The question here is which pressure gives Mg3ZnO4 (P4/mmm) a minimum direct gap of 5.45 eV, within 0.03 eV, and we settled it with HSE06 calculations in VASP 6.6.1. We took structures that had already been relaxed with PBEsol. Calculations are available only at 0, 2.5, 5 and 10 GPa, so the answer is limited to these settings.

The search began at 0 GPa, where the value is 5.31 eV.

With the first run at an extreme setting giving too low a value, there was only one way to go, and 2.5 GPa was run next, giving 5.45 eV. The result falls within the tolerance, so no further runs are needed. In total the search took two runs.